Out of 8 crystals that contain arsenic, I want one whose shear modulus comes to 41.1 GPa within 0.3 GPa. The calculations use r2SCAN in VASP 6.6.1, and I do them for one candidate at a time.

For each candidate, the volume per atom is known from earlier calculations:

| candidate | structure | volume per atom (Å³) |
|---|---|---|
| Mg4AsCl5 | P-62m | 24.835 |
| Al4GaSb2As3 | I-4m2 | 25.279 |
| Al3GaSbAs3 | R3m | 24.404 |
| Al4AsP3 | Pm | 21.056 |
| Ga4SbAs3 | P6_3mc | 24.227 |
| In2AsP | P4/mmm | 21.913 |
| GaInCdSiAs4 | I-4 | 24.714 |
| Al4SbAs3 | P-43m | 24.440 |

Earlier results for crystals that contain arsenic show that those with a larger volume per atom mostly have a lower shear modulus. This relation guides the choice among the candidates. The first calculation, for GaInCdSiAs4, gives a shear modulus of 36.4 GPa. That is too low, so the next candidate should have a smaller volume per atom. I chose Al3GaSbAs3, whose volume per atom is 24.404 Å³. It gives 41.5 GPa. A linear estimate from the last two results points to a volume per atom near 24.428 Å³. The closest remaining crystal is Al4SbAs3, at 24.440 Å³, which gives 41.3 GPa. This crystal meets the criterion, so I stopped after three runs.